This section asks one question. What pressure gives KTi2BiO6 (Fm-3m) a minimum direct gap of 4.176 eV, within 0.010 eV? Runs with GLLB-SC in GPAW settle it. The geometries come from an earlier relaxation with r2SCAN. Only the settings 0, 2, 4, 6 and 8 GPa are available for runs.

A first run at 0 GPa gives 4.077 eV. The search started from an extreme setting. That run gave a value that was too low. All remaining settings therefore lie on one side. The next choice was 4 GPa, which gave 4.180 eV. This matches the target within the tolerance, so the search ends after two runs.